Among 8 crystals of space group Pna2_1, a crystal is sought whose band gap equals 3.92 eV, within 0.10 eV. Each candidate is calculated in turn with HSE06 in VASP. The crystal structures were relaxed beforehand with PBEsol.

The mean atomic mass is already known for every candidate and is listed below.

| candidate | mean atomic mass (u) |
|---|---|
| LiGaO2 | 27 |
| AlCuO2 | 31 |
| CdTiO3 | 42 |
| SiO2 | 20 |
| ZnSiN2 | 30 |
| Zn2NCl | 45 |
| MgSiN2 | 20 |
| CsAlSiO4 | 36 |

For crystals of space group Pna2_1, earlier results indicate that the band gap is mostly smaller where the mean atomic mass is higher. This trend guides the choice.

The first candidate is SiO2, with a calculated band gap of 7.49 eV. Because the last result is too high, CsAlSiO4 is chosen next for its higher mean atomic mass, 36 u. It yields 6.45 eV. Too high a result leads to Zn2NCl, a candidate with a higher mean atomic mass (45 u). The calculation gives 3.51 eV. The last two results, on a straight line, point to a mean atomic mass near 44 u. Among the candidates not yet calculated, CdTiO3 (42 u) lies nearest and gives 3.98 eV. This crystal is therefore the one sought, and the search ends.